**Screening crystals of three elements for a target band gap**

The question is which of 13 crystals of three elements reaches a band gap of 1.46 eV, within 0.07 eV. Candidates are calculated one after another using PBE+D3(BJ) in CP2K. Each candidate and its volume per atom, computed earlier:

| candidate | structure | volume per atom (Å³) |
|---|---|---|
| Zn3SO2 | Imm2 | 14.287 |
| Ba5Ge3H | I4/mcm | 33.702 |
| CsMgF3 | cubic perovskite | 15.125 |
| Zn2TeS | P3m1 | 23.817 |
| LiAgO | half-Heusler | 12.570 |
| LiAlSe2 | R3m | 22.426 |
| Ga2AsP | P3m1 | 21.690 |
| Bi3Te2Se | P-3m1 | 32.503 |
| CuAuSn8 | C222 | 24.921 |
| Cd2AsCl | R3m | 29.484 |
| Zn8Se3S5 | P3m1 | 20.746 |
| AlCuO2 | R-3m | 10.031 |
| GeSnS4 | I4_1/a | 23.615 |

Among crystals of three elements, a larger volume per atom has mostly gone with a smaller band gap in earlier results, so that guides which candidate to try. CsMgF3 is calculated first and gives 6.82 eV. The value lies above the target. A larger volume per atom is called for, and Ba5Ge3H, at 33.702 Å³, gives 0.00 eV. Linear estimate from the last two results: a volume per atom of about 29.725 Å³. Next is Cd2AsCl (29.484 Å³), the closest left, with 0.00 eV. To raise the result, the next crystal has a smaller volume per atom: GeSnS4, at 23.615 Å³. Its calculation gives 0.84 eV. Following a straight line through the last two results, a volume per atom of about 19.283 Å³ should fit. Zn8Se3S5, with 20.746 Å³, is the nearest remaining and gives 1.42 eV. Close enough to 1.46 eV, so this crystal is the one looked for.